**Searching crystals that contain tin for a target band gap**

We searched 10 crystals that contain tin for one with a band gap of 0.80 eV, within 0.10 eV. Each candidate was calculated in turn with PBEsol in the unnamed code.

We list below the mean nearest-neighbour distance of each candidate. The values come from earlier calculations.

```
candidate,structure,mean nearest-neighbour distance (Å)
Cr3Sn,P6_3/mmc,2.45
Sn2SeS,R-3m,2.91
Si2GeSnO8,P3m1,1.67
SrAl2SnO6,I-42m,1.98
ZnSnO2,R-3m,2.28
WSnO5,Pmc2_1,1.85
ZnAg2SnSe3S,Cm,2.43
Ge4Sn,Imm2,2.49
SnSO4,Pnma,1.62
GeSn3O8,Pmmm,2.00
```

We guided the choice by a trend seen in earlier results for crystals that contain tin. Those with a larger mean nearest-neighbour distance mostly show a smaller band gap. The first calculation, for WSnO5, gives 1.33 eV. To lower the result, we chose GeSn3O8, whose mean nearest-neighbour distance is larger (2.00 Å). This gives 0.75 eV. This is the crystal that was sought.